The search covers 11 crystals of space group Pm-3m. Its aim is a shear modulus of 151.4 GPa, within 5.0 GPa. Each step is one calculation with PET-OMat-S in UPET. Earlier calculations provide the volume per atom for all candidates. The table gives them.

```
candidate,volume per atom (Å³)
ZnMo3N,13.7
GaIn3Br3,30.8
Co3PbN,12.2
Ti4C3N,10.0
Nb4C3N,11.3
TaNb3B4,12.3
Ni3AgC,11.2
Zr3TiN4,11.6
NiRu3Si8,14.8
Ti4CN3,9.7
TlMo3N,14.8
```

For crystals of space group Pm-3m, the volume per atom and the shear modulus tend to move in opposite directions. A larger volume per atom usually means a lower shear modulus. The search uses this pattern.

The calculation for TlMo3N comes first. Its shear modulus is 103.7 GPa.

A result that is too low calls for a smaller volume per atom. The candidate Ti4CN3 has 9.7 Å³. It yields 174.3 GPa.

The linear estimate from the last two results is a volume per atom of roughly 11.4 Å³. Nb4C3N, with 11.3 Å³, is the closest of those left, and its result is 149.4 GPa.

This result meets the target of 151.4 GPa. The search ends with this crystal.